The question is at which biaxial strain in the (001) plane the volume per atom of ZnCd2SeS2 (I-4m2) reaches 23.17 Å³, within 0.01 Å³. I answer it with LDA calculations in SIESTA. The available runs cover -1, -0.5, 0, +0.5 and +1 %, with nothing in between.

The first run, at +0.5 %, gives 23.38 Å³. At this point the result is too high, and stretching a crystal usually gives it more volume. That points to -0.5 %, and the run there gives 23.24 Å³. Drawing a straight line through the last two results, I expect the target near -1.00 %. I run the nearest available setting, -1 %, and get 23.17 Å³. That is within the tolerance, and the search stops here.